Which of 8 crystals that contain rhenium has a bulk modulus of 307.5 GPa, within 3.0 GPa? I calculated the bulk modulus with PBEsol in VASP, one candidate at a time. I started from earlier calculations, which provide the formation energy of every candidate, as listed below.

| candidate | structure | formation energy (eV/atom) |
|---|---|---|
| Ti4Fe3Re | Im-3m | -0.43 |
| Ta2Re3 | R-3m | -0.17 |
| TaRe2 | I4/mmm | -0.09 |
| NbRe2 | CdI2 type | -0.02 |
| ReWO6 | P4/mmm | -1.92 |
| Mn2ReSi | Heusler | -0.23 |
| NiPt2Re | P4/mmm | 0.11 |
| Re3Mo | Pmm2 | 0.13 |

Among crystals that contain rhenium, earlier results suggest that a higher formation energy mostly goes with a higher bulk modulus. That gave me a way to choose.

The search opens with Ti4Fe3Re, whose bulk modulus turns out to be 216.2 GPa. Falling short of the target, I turned to a crystal with a higher formation energy, NiPt2Re at 0.11 eV/atom. It gives 308.0 GPa. This is the crystal I was looking for, and the search ends after two runs.